We want a minimum direct gap of 2.49 eV for Na2Te (antifluorite), within 0.03 eV. The setting to change is the pressure. All runs are LDA calculations in SIESTA. The choice is limited to 0, 1.5, 3, 4.5 and 6 GPa. A run at a setting in between is not possible.

At 6 GPa, the first run gives 2.78 eV. We started at an extreme setting. The value there is too high. This leaves settings on one side only. Next comes 4.5 GPa, with a result of 2.65 eV. The linear estimate from the last two runs is about 2.7 GPa. The closest setting we can use is 3 GPa. There the result is 2.51 eV. This is close enough to 2.49 eV. The search ends after three runs.